Let me now determine at which biaxial strain in the (0001) plane the density of Pb3SeS2 (P-3m1) equals 8.23 g/cm³ to within 0.01 g/cm³. I calculate it with LDA, running CP2K. My calculations are limited to the following settings: -1.6, -0.8, 0, +0.8 and +1.6 %.

The first run, at -0.8 %, gives 8.42 g/cm³. Since the value is too high and stretching a crystal usually lowers its density, I shift to 0 %. The result there is 8.36 g/cm³.

Drawing a straight line through the last two results, I expect the target near +1.73 %. I take the closest available setting, +1.6 %, and get 8.23 g/cm³. This is near enough to 8.23 g/cm³, and the search is finished.